Finding the biaxial strain in the (010) plane that gives Al2InAs2P (Imm2) a target mean nearest-neighbour distance

Target: a mean nearest-neighbour distance of 2.4375 Å for Al2InAs2P (Imm2), within 0.0020 Å. The biaxial strain in the (010) plane is varied in PET-MAD-S 1.6 runs with UPET. We can run at -2.4, -1.2, 0, +1.2 and +2.4 % only.

At 0 %, the first run gives 2.4282 Å. Stretching a crystal usually moves its atoms apart. With the current value too low, the next setting is +1.2 %, which yields 2.4369 Å. That is close enough to the target of 2.4375 Å, and the search stops after two runs.